I went looking among 11 crystals that contain palladium for one with an elastic constant C12 of 127.99 GPa (tolerance 4.00 GPa), running SevenNet with SevenNet-0 on one candidate after another.

Here is the volume per atom for each candidate, taken from earlier calculations:

| candidate | structure | volume per atom (Å³) |
|---|---|---|
| ZnPdPb2O6 | R3 | 13.055 |
| InAgAuPd | P3m1 | 21.270 |
| Fe3Co2Pd | P-3m1 | 12.142 |
| Zr3Ni2PdSi3 | P3m1 | 17.756 |
| FePd2Pt | F-43m | 14.746 |
| Ba2HgPdO4 | P4/mmm | 20.308 |
| Ni3PdSi2 | P-3m1 | 11.850 |
| AgAuPd2Sn2 | P-3m1 | 18.711 |
| CoNi3Pd4 | R-3m | 13.427 |
| Pd3RuSi8 | Pm-3m | 15.999 |
| CoNiPd | P3m1 | 12.646 |

I chose with one rule in mind: for crystals that contain palladium, earlier results show the volume per atom and the elastic constant C12 mostly move in opposite directions, so a larger volume per atom points to a lower elastic constant C12. The first candidate was AgAuPd2Sn2. Its elastic constant C12 is 99.88 GPa. That was too low. I tried Zr3Ni2PdSi3 next, with a volume per atom of 17.756 Å³, which is smaller, and found 130.13 GPa. So this one fits, and I did not need to look further.